Find the share of Mg replaced by Cd that brings the lattice parameter c of MgAg (CsCl type) to 5.809 Å within 0.005 Å. Calculations use PBE in Quantum ESPRESSO. The runs are restricted to 0, 33.3, 66.7 and 100 %, and no other settings are available.

We start at 100 % and obtain 5.884 Å. The first run, at the outermost setting, gave a value that is too high. With that, the search can only move in one direction. Next comes 66.7 %, with a result of 5.847 Å. A straight line through the last two runs reaches the target at about 32 %. The nearest available setting is 33.3 %, which gives 5.807 Å. That lies within the tolerance, and the search is complete after three runs.